This protocol describes a search through 9 crystals of space group Imma that contain oxygen for a transverse speed of sound of 3.3 km/s, within 0.1 km/s. The candidates are calculated one by one with the unnamed plane-wave code at the PBEsol level.

We already know the mean atomic mass of all candidates, as listed here.

| candidate | mean atomic mass (u) |
|---|---|
| Ca3GeO | 42 |
| Y2Cu2SeSO2 | 56 |
| LiPTeO6 | 29 |
| ScZnAlO4 | 29 |
| MgGaInO4 | 39 |
| ZnAlGaO4 | 32 |
| ZnAlInO4 | 39 |
| LiTaTeO6 | 46 |
| YAlO3 | 33 |

For crystals of space group Imma that contain oxygen, earlier results indicate that the transverse speed of sound is mostly lower when the mean atomic mass is higher. The next candidate is chosen with this in mind.

We begin with ScZnAlO4. Result: 4.4 km/s. The value exceeds the target. A candidate with a higher mean atomic mass is MgGaInO4 (39 u), and its result is 3.5 km/s. Joining the two latest results by a straight line, we expect the target near a mean atomic mass of 41 u. We take Ca3GeO, whose mean atomic mass of 42 u is nearest, and obtain 3.3 km/s. This crystal is therefore the one we were looking for, and the search ends after three runs.